This search concerns SbI3 (single layer). We want its mean nearest-neighbour distance to come to 3.0607 Å, within 0.0008 Å, by choosing the biaxial strain in its plane. Each setting is calculated with PET-OMat-S in UPET 0.3.1. The calculations can be done only at -1.6, -0.8, 0, +0.8 and +1.6 %.

The first setting tried is 0 %. It yields 3.0569 Å. So far the result is too low. Since stretching a crystal usually moves its atoms apart, we move to +1.6 %. The result is 3.0650 Å.

A linear estimate from the last two runs points to about +0.75 %. We take the nearest setting, +0.8 %. The result is 3.0608 Å. The tolerance is met. The search took three runs in total.